### The shear modulus of crystals that contain arsenic: a search for a target value

Among 14 crystals that contain arsenic, which one has a shear modulus of 35 GPa, within 1 GPa? To answer this, we calculate the shear modulus with PET-OMat-S+D3(BJ) in UPET, one candidate after another. The volume per atom of each candidate is known from earlier calculations. The values are listed below.

```
candidate     structure  volume per atom (Å³)
Ga2In2Sb2AsP         Pm                27.904
Ga5SbAsP3            P1                22.186
Ga2B2Sb2AsP          Pm                19.713
AlGaIn3AsP4          Cm                23.729
Al3B2SbAs4           Cm                20.039
In2AgAsTe2        I-4m2                31.735
In4As3P             R3m                27.815
Al3AsP2            Imm2                21.041
Cd2AsBr             R3m                30.891
AsPTeSe2             Cm                23.518
In3AsP2            Imm2                26.528
Mg2AsBr             R3m                27.898
Ca3AsN            Pm-3m                20.820
Ga2AsP               Cm                21.501
```

For crystals that contain arsenic, earlier results indicate that the volume per atom and the shear modulus tend to move in opposite directions. This informs which candidate to try. A first calculation, for Ca3AsN, gives a shear modulus of 57 GPa. This is too high. The next candidate should have a larger volume per atom. We take In3AsP2, with a volume per atom of 26.528 Å³. It gives 29 GPa. The result lies below the target. We therefore turn to a crystal with a smaller volume per atom: AlGaIn3AsP4, at 23.729 Å³. Its value is 35 GPa. With this result the target is met. The search ends here.